To find the biaxial strain in the plane normal to [111] at which BaZrO3 (cubic perovskite) has a volume per atom of 15.02 Å³ within 0.02 Å³, runs at several settings are calculated with PBE in the unnamed plane-wave code. Calculations are available only at -2.5, -2, -1.5, -1, -0.5 and 0 %.

A first run at −1.5 % yields 14.82 Å³.

So far the value is too low. It is known that stretching a crystal usually gives it more volume, and this points to −0.5 % as the next setting. The calculation there gives 15.01 Å³.

This meets the target of 15.02 Å³ within the tolerance, which ends the search.